This section looks for the strain along [110] under uniaxial stress that gives ZrSnO3 (P4mm) a uniaxial stress of 1.5 GPa, allowing a tolerance of 0.2 GPa. The calculations were carried out with r2SCAN in GPAW. In practice, runs were possible at the following settings and no others: -1, -0.5, +0.5 and +1 %.

A first run was made at -1 %, and the result is -1.5 GPa. It is known that more stretching needs more tensile stress. As the result up to this point was too low, this pointed towards +0.5 %, which gave 0.7 GPa. A linear estimate based on the last two runs gives about +1.05 %. The nearest available setting is +1 %, and there the result is 1.5 GPa. This is within the tolerance, so the search ended here.